## Finding the strain along [100] under uniaxial stress that gives YScGaInN4 (P2/m) the wanted uniaxial stress

For YScGaInN4 (P2/m), the task is to tune the strain along [100] under uniaxial stress until the uniaxial stress is -2.1 GPa to within 0.4 GPa. The calculations were done with PBEsol in VASP 6.6.1. For reference, the setup only allows runs at -1.6, -0.8, +0.8 and +1.6 %.

First run: -1.6 %, giving -4.6 GPa. The value so far is too low. Since more stretching needs more tensile stress, the next setting to try is -0.8 %, which gave -2.3 GPa. That's within the tolerance, so the search is done.